Target band gap: candidates among crystals of space group Cmcm

Using the unnamed code with r2SCAN, we calculate the band gap of 10 crystals of space group Cmcm one by one until one comes to 2.79 eV, within 0.10 eV. Below is the mean nearest-neighbour distance of each candidate, as obtained in earlier calculations.

| candidate | mean nearest-neighbour distance (Å) |
|---|---|
| TiSi2 | 2.4890 |
| LiCu2F5 | 1.8975 |
| CaTeO4 | 1.8998 |
| CaGa | 2.8900 |
| YIn2N3 | 2.1920 |
| Li2In | 2.8187 |
| CdSeO4 | 1.7444 |
| Ti2Ta | 2.7732 |
| ThCuAgS3 | 2.4944 |
| Ir2W | 2.7001 |

In earlier results for crystals of space group Cmcm, the mean nearest-neighbour distance and the band gap mostly moved in opposite directions, with a larger mean nearest-neighbour distance matching a smaller band gap. This informs which candidate comes next.

1. We begin with CaGa, which gives 0.00 eV.
2. To raise the value, the next candidate has a smaller mean nearest-neighbour distance. This is CaTeO4 at 1.8998 Å, giving 2.99 eV.
3. Since the value is above the target, we turn to YIn2N3, with a larger mean nearest-neighbour distance of 2.1920 Å. It returns 0.86 eV.

The search ends without a match. From the results so far and the rule that guided the search, the wanted crystal should have a mean nearest-neighbour distance between 1.8998 Å and 2.1920 Å, but none of the untried candidates lies in that range. The closest result was that of CaTeO4, at 2.99 eV.